Finding the strain along [110] under uniaxial stress that gives B2AsN (P-4m2) the transverse strain we want

The question here is at which strain along [110] under uniaxial stress the transverse strain of B2AsN (P-4m2) reaches 0.723 %, within 0.060 %. We'll answer it with PET-OMat-S calculations in UPET 0.3.1. The runs are limited to -3, -1.5, +1.5 and +3 %, with nothing in between.

The first run, at +3 %, gives −0.606 %. The value so far is too low, and we know that a crystal that is stretched in one direction usually shrinks across it. That points us to −1.5 %, which gives 0.320 %.

If you draw a straight line through the last two points, it reaches the target near −3.5 %. So we go to −3 %, the closest available, and get 0.686 %. This is close enough to 0.723 %, within the tolerance, so the search is done after three runs.